At which strain along [100] under uniaxial stress does TiO2 (Pnma) attain an effective electron mass of 2.034 mₑ within 0.006 mₑ? I address this question with PBEsol in GPAW. I could only run calculations at -4.5, -3, -1.5 and 0 %, so the answer is restricted to these settings.

A first calculation at 0 % results in 2.884 mₑ. My first result, obtained at one limit of the settings, exceeded the target. With only one direction left to explore, I ran -3 % next and obtained 2.031 mₑ. This matches the target of 2.034 mₑ within the tolerance, so I stopped the search after two runs. An interpolation between the runs places exactly 2.034 mₑ near -2.99 %.